For SiO2 (P3_121), the strain along [0001] under uniaxial stress is varied until the birefringence is within 0.0006 of 0.0157. All runs use PBEsol in VASP. Calculations are available only at -2, -1, 0, +1 and +2 %.

Run 1: 0 %, result 0.0095. Below target, direction unknown. Next run at +1 %: 0.0127. Fitting a straight line to the last two results puts the target near +1.9 %. The run at +2 %, the closest available setting, gives 0.0159. With 0.0159 at +2 %, the target of 0.0157 is met after three runs.

The runs described above are listed below in the order in which they were made.

```
strain (%)  birefringence, extraordinary less ordinary index
0                                                     0.0095
1                                                     0.0127
2                                                     0.0159
```